## Selection from crystals of three elements for a given volume per atom

8 crystals of three elements are candidates. Target volume per atom: 10.463 Å³, within 0.600 Å³. Each is calculated in turn with RPBE+U in VASP. Mean atomic mass is known for all candidates and listed here:

\begin{tabular}{lrr}
\hline
candidate & structure & mean atomic mass (u) \\
\hline
CuScO2 & P4/mmm & 35 \\
ZnCO3 & R-3c & 25 \\
DyPtBi & half-Heusler & 189 \\
LaPtBi & half-Heusler & 181 \\
AlCuO2 & P4mm & 31 \\
HfSnO4 & R-3m & 60 \\
ZnSiN2 & R3m & 30 \\
LuPtBi & half-Heusler & 193 \\
\hline
\end{tabular}

For crystals of three elements, earlier results link a higher mean atomic mass mostly to a larger volume per atom, which guides the next choice. The first candidate, LuPtBi, gives 25.331 Å³. To bring the result down, HfSnO4 was tried, having a lower mean atomic mass of 60 u. It gives 11.325 Å³. By a straight line through the last two points, the target lies near 52 u in mean atomic mass. CuScO2 (35 u) is nearest and gives 11.008 Å³. This crystal meets the target of 10.463 Å³ within tolerance. Search ends.